Calculations with PBEsol in ABINIT are used to identify, among 8 crystals that contain selenium, a crystal with an effective hole mass of 0.54 mₑ, within 0.01 mₑ. Candidates are taken one at a time.

The minimum direct gap of each candidate, known from earlier calculations, is listed in the following table.

```
candidate   structure  minimum direct gap (eV)
Mg2ZnCdSe4       P3m1                     1.20
MgCdSeS          P3m1                     1.61
MgCd5Se4S2       P3m1                     0.76
Y2SeO2         I4/mmm                     2.47
LiSiBSe4          I-4                     2.56
MgZnSe2           R3m                     1.56
Zn3CdSe2S2       P3m1                     1.23
Zn6Te3Se2S         Pm                     0.90
```

For crystals that contain selenium, a larger minimum direct gap has in earlier results usually been accompanied by a larger effective hole mass. The next candidate was selected accordingly.

For the first candidate, MgCdSeS, the effective hole mass comes out as 0.47 mₑ.

This result is too low, so a crystal with a larger minimum direct gap is taken next: Y2SeO2, with 2.47 eV. It gives 0.54 mₑ.

This crystal is therefore the one sought.